This workflow searches for the pressure that brings the lattice parameter c of NbW2CN2 (P3m1) to 18.171 Å (tolerance 0.004 Å). Each run is a PET-OMat-S calculation in UPET 0.3.1. The permitted settings are fixed at 0, 2, 4 and 8 GPa, and no other values can be requested.

The search begins with a run at 0 GPa. The result is 18.215 Å. Because pressure usually shortens the lattice parameters and the current value is too high, the workflow selects 2 GPa as the next setting. It returns 18.196 Å.

A linear estimate from the last two results puts the target at roughly 4.6 GPa, so the next run is at 4 GPa. It gives 18.183 Å. Still short of the target, although the direction was correct. A run further on, at 8 GPa, returns 18.162 Å. The search ends without a match. Settings 4 GPa and 8 GPa are adjacent and bracket 18.171 Å, yet both results fall outside the tolerance. Of the two, 8 GPa comes closest with 18.162 Å, and linear interpolation places the target at roughly 6.3 GPa.

The table below lists every run described above, in the order in which it was carried out.

```
pressure (GPa)   c (Å)
0               18.215
2               18.196
4               18.183
8               18.162
```